# Which of the films that contain selenium had the wanted electron affinity

To find which of 13 films that contain selenium reached an electron affinity of 3.39 eV, within 0.10 eV, candidates were calculated singly with PBE in CP2K. The structures used here had first been relaxed with PBEsol.

For each candidate, the band gap was known from previous calculations. These values are collected in the following table.

```
candidate          crystal structure    film  band gap (eV)
Co2GeSeS2(001)                  P2_1  11.1 Å            0.2
Cd2TeSe(11-20)                  P3m1   6.7 Å            1.8
Ge4TeSeS2(010)                    Cm   9.9 Å            0.7
Cd4HgSe4S(11-20)                 R3m   6.4 Å            1.4
La2SeO2(11-20)                 P-3m1   8.1 Å            2.2
TaInSe2S2(001)                P2_1/c   6.3 Å            0.8
Sb4Te3Se3(010)                  C2/m   6.2 Å            0.0
Pb3Te2Se(10-10)                P-3m1   7.7 Å            0.6
K4TeSe(11-20)                   R-3m  11.1 Å            1.8
PdPtSe4(001)                  P2_1/c   8.9 Å            0.3
Cd5Te2SeS2(11-20)                R3m   4.3 Å            2.1
Pb6TeSe2S3(100)                 C2/m  12.8 Å            0.9
Pb5TeSe2S2(11-20)               R-3m   8.6 Å            1.1
```

Earlier results for films that contain selenium showed that those with a larger band gap mostly had a smaller electron affinity, and this guided the choice.

La2SeO2(11-20) was calculated first. Its electron affinity came to 1.85 eV. The result fell short, so a crystal with a smaller band gap came next. Pb5TeSe2S2(11-20), at 1.1 eV, gave 3.53 eV. Joining the last two results with a straight line suggested a band gap near 1.2 eV. Cd4HgSe4S(11-20), at 1.4 eV, was the nearest remaining choice and gave 4.04 eV. The value for Cd4HgSe4S(11-20) ended up further from the target, so the band gap evidently did not settle everything. The search proceeded. Since the value was above the target, Cd2TeSe(11-20) was tried next, with a larger band gap of 1.8 eV. The result was 3.56 eV. With the result too high, the next pick was Cd5Te2SeS2(11-20), whose band gap was larger at 2.1 eV. It gave 3.33 eV. This was the crystal in question, since its value lay within the tolerance of the target.